# AlGaB2N4 (P3m1): choosing the pressure to obtain a given lattice parameter a

We seek the pressure at which AlGaB2N4 (P3m1) attains a lattice parameter a of 2.604 Å, within 0.001 Å, using PBE+D3(BJ) calculations in Quantum ESPRESSO 7.5. Calculations are, however, available only at 0, 2, 4 and 8 GPa, so the answer must be drawn from these settings alone.

At 0 GPa, the calculation yields 2.611 Å. Because pressure usually shortens the lattice parameters, a value that is too high indicates which side of the range to explore. The next run, at 4 GPa, yields 2.597 Å. A linear estimate from the last two points places the target near 2.0 GPa, so the next run is at 2 GPa, the closest setting available. It gives 2.604 Å. This agrees with the target of 2.604 Å to within the tolerance, and the search ends after three runs.